## The density across crystals of space group C2/m that contain nitrogen: a search for one value

Our goal is a density of 6.137 g/cm³, within 0.100 g/cm³, among 14 crystals of space group C2/m that contain nitrogen. We compute the density of one candidate after another with PET-MAD-S 1.6+D3(BJ) in UPET 0.3.1. We already know the mean atomic mass of every candidate, as the table shows.

```
candidate,mean atomic mass (u)
Y6AlGaN8,46.39
TaNO,70.32
Sc4InN5,36.47
Sc5In2N7,39.46
Y6ScAlN8,44.84
YSc4N5,33.88
Sc2Al2GaN5,28.36
YSc5N6,33.14
Sr2InSbN4,58.48
ScGaN2,35.67
Y2Sc3N5,38.27
YScN2,40.47
Sc2Al2InN5,32.87
ScBiN2,70.49
```

For crystals of space group C2/m that contain nitrogen, earlier results link a higher mean atomic mass to a higher density in most cases. We let this steer the search.

Our first choice, YScN2, yields 5.206 g/cm³.

Too low. A higher mean atomic mass should help, so we try Y6ScAlN8 (44.84 u) and get 5.571 g/cm³.

The value is too low. Next comes Y6AlGaN8, whose mean atomic mass of 46.39 u is higher, and it gives 5.917 g/cm³.

We need a higher value, so we choose Sr2InSbN4, with a higher mean atomic mass of 58.48 u. Its result is 6.812 g/cm³.

The four runs do not produce a match. We expect the wanted crystal to have a mean atomic mass between 46.39 u and 58.48 u, based on the results so far and the guiding rule, yet no untried candidate falls between these values. The closest result remains 5.917 g/cm³, for Y6AlGaN8.